Finding the share of S replaced by Se that gives Mo4Te5S3 (Cm) a wanted mean nearest-neighbour distance

The question here concerns Mo4Te5S3 (Cm): what share of S replaced by Se brings its mean nearest-neighbour distance to 2.6193 Å, give or take 0.0040 Å? Calculations with r2SCAN+rVV10, carried out in VASP 6.6.1, provide the answer. The settings available for the runs are limited to 0, 33.3, 66.7 and 100 %.

Starting at 66.7 %, we obtain 2.5856 Å.
Because the value falls short of the target and one point alone does not reveal the trend, we add a run at 100 %, which yields 2.6166 Å.
Since this is within the tolerance, no further runs are needed, and the search ends after two runs.